**Target maximum zone-centre phonon frequency without LO shift for Si7Sn (P-43m): search over biaxial strain in the (001) plane**

Calculations with PBE in GPAW 26.7.0 are used to determine the biaxial strain in the (001) plane at which the maximum zone-centre phonon frequency without LO shift of Si7Sn (P-43m) equals 468.26 cm⁻¹, within 0.70 cm⁻¹. Runs can be performed at -1, -0.5, 0, +0.5 and +1 %, and at no other setting.

The search starts at +1 %, with a result of 465.06 cm⁻¹. The first run used the extreme setting at one end of the available range, and its value was already too low. Only settings on one side of it could therefore raise the value, and the next run used 0 %, which gave 471.58 cm⁻¹.

A straight line through the last two runs reaches the target at about +0.51 %. The nearest available setting is +0.5 %, which gives 468.34 cm⁻¹. The result agrees with the target of 468.26 cm⁻¹ within the tolerance, so no further runs were made.